This search asks which biaxial strain in the (11-20) plane gives MgTe (wurtzite) a minimum direct gap of 3.37 eV, within 0.01 eV. The calculations are done with G0W0@PBE in ABINIT. Before these calculations, all structures had been relaxed with PBE. Runs can be done at 0, +0.8, +1.6 and +2.4 %, but not at any setting in between or beyond.

At 0 %, the first result is 3.53 eV.

Starting at one end of the range gave a value above what we want. From here the search can only go one way, so we try +1.6 %. The result is 3.37 eV.

This result is close enough, so no further runs are needed.